Screening films with (0001) faces for a given ionisation energy

Which of 8 films with (0001) faces has an ionisation energy of 5.85 eV, within 0.07 eV? The ionisation energy is calculated for one candidate at a time with PW91 in GPAW. The geometries come from an earlier relaxation with PBE. The candidates and their band gaps, as found in earlier calculations, are these:

| candidate | crystal structure | film | band gap (eV) |
|---|---|---|---|
| SiO2(0001) | P3_121 | 11.0 Å | 3.83 |
| Y2O3(0001) | R-3c | 5.1 Å | 1.92 |
| Si15P2N18(0001) | – | 7 Å, P at the surface | 1.47 |
| Al2O3(0001) | R-3c | 8.8 Å | 4.68 |
| Si3N4(0001) | – | 7 Å, N at the surface | 1.87 |
| Ga2O3(0001) | R-3c | 9.1 Å | 2.66 |
| Si15As2N18(0001) | – | 7 Å, As at the surface | 1.15 |
| Si15Sb2N18(0001) | – | 7 Å, Sb at the surface | 1.47 |

Among films with (0001) faces, a larger band gap has mostly gone with a higher ionisation energy in earlier results, and the search uses this. We begin with Ga2O3(0001). Its ionisation energy comes out as 6.95 eV. Too high. The next candidate should have a smaller band gap, so we take Si15P2N18(0001) (1.47 eV). Its result is 5.84 eV. That settles the search: this crystal is the one wanted.